The task is to find the pressure at which Sb (Pm-3m) has a change in volume per atom of −3.10 %, to within 0.10 %. Each run uses PBEsol in VASP. Runs can only be done at 0.5, 1, 1.5 and 2 GPa. Nothing in between is available.

At 1 GPa, the first calculation yields −1.59 %. The first value lies above the target. Which way to move is not yet known, so a second run follows at 1.5 GPa, with −2.33 %. The linear estimate from the last two runs puts the target near 2.02 GPa. We run at 2 GPa, the closest setting, and obtain −3.05 %. This lies within the tolerance, and the search ends.

Each run described in this section is given in the table, ordered by when it was made.

```
pressure (GPa)  change in volume (%)
1                              −1.59
1.5                            −2.33
2                              −3.05
```